Adjustment of biaxial strain in the (100) plane to obtain a given density in GaInAsP (Pm)

At which biaxial strain in the (100) plane does the density of GaInAsP (Pm) come to 4.70 g/cm³, within a tolerance of 0.01 g/cm³? This is established through calculations with optB88-vdW using SIESTA 5.4.2. Calculations can be performed only at the following settings: -1.2, 0, +1.2 and +2.4 %.

The search begins at 0 %, where the result is 4.76 g/cm³. It is known that stretching a crystal usually lowers its density. As the value at this stage is too high, the search proceeds to +1.2 %, which gives 4.70 g/cm³. This value lies within the tolerance, and the search concludes.